Searching crystals that contain oxygen for a target density

Search among 10 crystals that contain oxygen for a density of 8.271 g/cm³ within 0.200 g/cm³, calculating one candidate at a time with r2SCAN+rVV10 in the unnamed plane-wave code. The candidates, with mean atomic mass as already known:

| candidate | mean atomic mass (u) |
|---|---|
| BaCaTi2O6 (Pmm2) | 36.91 |
| KNbO3 (P4mm) | 36.00 |
| SnO2 (rutile) | 50.24 |
| LuPO4 (I4_1/amd) | 44.99 |
| La2ScGaO6 (C2/m) | 48.85 |
| ScPO4 (I4_1/amd) | 23.32 |
| ZnCd2O3 (Cmc2_1) | 56.37 |
| HfO2 (P4_2/nmc) | 70.16 |
| Sc3O (P6_322) | 37.72 |
| HfSn3O8 (I-42m) | 55.22 |

The choice is guided by earlier results for crystals that contain oxygen: where the mean atomic mass is higher, the density is mostly higher.

The first candidate, LuPO4, gives 6.581 g/cm³. That is too low, so the next candidate has a higher mean atomic mass: HfSn3O8, with 55.22 u. It gives 8.150 g/cm³. This crystal meets the target of 8.271 g/cm³ within tolerance. Search ends.